Target: a bulk modulus of 70.5 GPa, within 5.0 GPa, among 12 crystals of space group Amm2 that contain oxygen. Each candidate is calculated in turn with CHGNet 0.3.0 in the chgnet package. From earlier calculations, the candidates have the following mean nearest-neighbour distances.

```
candidate,mean nearest-neighbour distance (Å)
NaLiMg2V2O8,1.84
LiTiWO5,1.89
Ba2NbFeO6,2.16
RuWO5,1.91
TaWO5,1.93
Mg2CrSO8,1.65
Mg2CrSeO8,1.73
VIn2PO8,1.72
Mn2SeSO8,1.67
LaLu2AlO6,2.11
LaLu2FeO6,2.14
NaHf2FeO6,2.02
```

For crystals of space group Amm2 that contain oxygen, earlier results show mean nearest-neighbour distances and bulk moduli rising together in most cases, and the choice of candidates follows this.

The bulk modulus of Ba2NbFeO6, the first candidate, comes out as 118.1 GPa. Since the value exceeds the target, NaHf2FeO6 follows, with a smaller mean nearest-neighbour distance (2.02 Å) and a result of 132.9 GPa. NaHf2FeO6 takes the result further from the target, contrary to expectation from its mean nearest-neighbour distance. Other factors matter, and the search continues. To lower the result, NaLiMg2V2O8 is chosen for its smaller mean nearest-neighbour distance of 1.84 Å. It gives 72.1 GPa. The result is within tolerance, and the search ends with this crystal after three runs.